This search seeks the biaxial strain in the (10-10) plane at which the density of Sc2In (P6_3/mmc) equals 5.06 g/cm³ within 0.01 g/cm³, computed with r2SCAN in VASP. The accessible settings are restricted to -3.6, -2.4, -1.2 and 0 %.

Starting at −1.2 % gives 4.98 g/cm³.

The value is too low. Since stretching a crystal usually lowers its density, the next setting is −3.6 %, which gives 5.13 g/cm³.

The linear estimate is about −2.5 %. Its nearest available setting, −2.4 %, returns 5.06 g/cm³.

This satisfies the tolerance, and the search is complete after three runs.